Selection of crystals that contain zirconium by maximum zone-centre phonon frequency without LO shift

The search seeks, among 9 crystals that contain zirconium, one with a maximum zone-centre phonon frequency without LO shift of 285 cm⁻¹ to within 20 cm⁻¹, calculating each candidate in turn with MACE-MPA-0 in MACE. The mean nearest-neighbour distance of each candidate, known from earlier calculations, is listed below.

| candidate | mean nearest-neighbour distance (Å) |
|---|---|
| Sr2ZrSnO6 (I4/m) | 2.194 |
| ZrHf2C2N (P3m1) | 2.292 |
| Sr2ZrHfO6 (I4/m) | 2.200 |
| ZrHfIrP (Pm) | 2.596 |
| ZrRu2W (P4/mmm) | 2.745 |
| Ca2ZrSnO6 (Amm2) | 2.077 |
| ZrHf5N6 (P-6m2) | 2.268 |
| ZrSnS4 (P-4m2) | 2.523 |
| ZrNbPb2O6 (Pmm2) | 2.109 |

For crystals that contain zirconium, earlier results indicate that the maximum zone-centre phonon frequency without LO shift mostly falls as the mean nearest-neighbour distance rises: a larger mean nearest-neighbour distance usually means a lower maximum zone-centre phonon frequency without LO shift. This informs the selection.

For ZrRu2W, the first candidate, the maximum zone-centre phonon frequency without LO shift comes out as 165 cm⁻¹.

Since the value is too low, ZrSnS4 follows, with its smaller mean nearest-neighbour distance of 2.523 Å. The result is 299 cm⁻¹.

This crystal is therefore the one sought, and the search ends.